This section searches 12 crystals that contain indium for a mean nearest-neighbour distance of 2.8244 Å, with a tolerance of 0.0300 Å. The mean nearest-neighbour distance is calculated for each candidate in turn, with MS2 in VASP. Already available for all candidates is the mean atomic mass, listed here:

```
candidate	mean atomic mass (u)
TaInO4 (P2/c)	60.0
LiIn2Pt (Heusler)	107.9
ScInN2 (P3m1)	46.9
In2SbAs (Cm)	106.6
In4BiP3 (P-43m)	95.1
InCu6Sn (Fm-3m)	76.9
YIn3N4 (Pm-3m)	61.2
In3I2Br (P-6m2)	113.0
InP (NiAs type)	72.9
AlInAs2 (P-4m2)	72.9
K2InBO4 (F-43m)	33.5
Y2GaInN4 (I-4m2)	52.3
```

The choice is guided by a trend seen in earlier results for crystals that contain indium: those with a higher mean atomic mass mostly show a larger mean nearest-neighbour distance.

The calculation for K2InBO4, the first candidate, gives 1.9994 Å. That is too low, so a crystal with a higher mean atomic mass comes next: In4BiP3, whose mean atomic mass is 95.1 u. It gives 2.6206 Å. The result is below the target. The next candidate, LiIn2Pt, has a higher mean atomic mass of 107.9 u and gives 2.8121 Å. With this result the target is met, and the search among the crystals is complete.